Finding a formation energy match among crystals of space group P4mm

Goal: among 15 crystals of space group P4mm, find one with a formation energy of -2.6673 eV/atom, within 0.1000 eV/atom. Formation energy is calculated one candidate at a time with r2SCAN in the unnamed plane-wave code.

Earlier calculations supply mean nearest-neighbour distance for all candidates, listed below.

```json
[
  {"candidate": "Ti2CuAg", "mean nearest-neighbour distance (Å)": 2.6802},
  {"candidate": "HfTi2MoN4", "mean nearest-neighbour distance (Å)": 2.1048},
  {"candidate": "Ta2Si3Ge", "mean nearest-neighbour distance (Å)": 2.6909},
  {"candidate": "TaCuW2", "mean nearest-neighbour distance (Å)": 2.6949},
  {"candidate": "NbAlCoRh", "mean nearest-neighbour distance (Å)": 2.5380},
  {"candidate": "TiTaRe2", "mean nearest-neighbour distance (Å)": 2.7108},
  {"candidate": "TaAl3Cu2", "mean nearest-neighbour distance (Å)": 2.6255},
  {"candidate": "Hf2CrWN2", "mean nearest-neighbour distance (Å)": 2.1763},
  {"candidate": "KSc2TaO6", "mean nearest-neighbour distance (Å)": 2.0734},
  {"candidate": "Zr2Ge2SeO", "mean nearest-neighbour distance (Å)": 2.5628},
  {"candidate": "Hf2Ge2PI", "mean nearest-neighbour distance (Å)": 2.7226},
  {"candidate": "Al3NiCuIr", "mean nearest-neighbour distance (Å)": 2.5285},
  {"candidate": "Ca2In3As3", "mean nearest-neighbour distance (Å)": 2.9639},
  {"candidate": "Ba2TiPbO6", "mean nearest-neighbour distance (Å)": 2.1448},
  {"candidate": "NbAlRhW", "mean nearest-neighbour distance (Å)": 2.6888}
]
```

Earlier results on crystals of space group P4mm show a trend: where mean nearest-neighbour distance is larger, formation energy is mostly higher. Candidates are chosen with this in mind.

Run 1, NbAlCoRh: -0.5404 eV/atom. Result too high. Next candidate KSc2TaO6, mean nearest-neighbour distance 2.0734 Å, smaller than before. Result -3.1272 eV/atom. A straight line through the last two results puts the target at a mean nearest-neighbour distance of about 2.1560 Å. Closest remaining: Ba2TiPbO6 (2.1448 Å), giving -2.6568 eV/atom. This crystal is the one the search was looking for.